**Tuning the biaxial strain in the (010) plane to reach a chosen band gap in ScAlN2 (C2/m)**

The goal is a band gap of 0.605 eV for ScAlN2 (C2/m), within 0.006 eV. We look for the biaxial strain in the (010) plane that gives it. The runs use LDA in SIESTA. Nothing between the listed points is computed. The available settings are -1.6, -0.8, 0, +0.8 and +1.6 %.

We start at -1.6 %. The result is 0.495 eV. At the extreme setting used first, the computed value is too low. The remaining settings lie on a single side, and -0.8 % is taken next. It gives 0.546 eV.

Draw a straight line through the last two runs. It hits the target at about +0.13 %. The nearest setting we can use is 0 %, and it gives 0.583 eV. A linear estimate from the last two points puts the target near +0.48 %. We run at +0.8 %, the closest available setting. That gives 0.608 eV. That result falls inside the tolerance. The search ends here, with four runs in total.

Every run described above is in the next table. The rows follow the order of the runs.

| strain (%) | band gap (eV) |
|---|---|
| -1.6 | 0.495 |
| -0.8 | 0.546 |
| 0 | 0.583 |
| 0.8 | 0.608 |